### Finding the share of La replaced by Y that gives LaAlO3 (cubic perovskite) a chosen density

Target: a density of 5.3 g/cm³ ± 0.1 g/cm³ for LaAlO3 (cubic perovskite). Setting varied: share of La replaced by Y. Method: PBE, run in VASP. Only the settings 0, 25, 50, 75 and 100 % are available for runs.

A first run at 0 % yields 6.4 g/cm³.

The value from the first run, taken at an end of the range, is too high. This leaves the settings on one side only, and 25 % comes next, giving 6.2 g/cm³.

The last step went the right way but not far enough. The next run, at 75 %, gives 5.6 g/cm³.

A straight line through the last two runs reaches the target at about 100 %. The nearest available setting is 100 %, which gives 5.3 g/cm³.

This matches the target of 5.3 g/cm³ within the tolerance, so the search ends after four runs.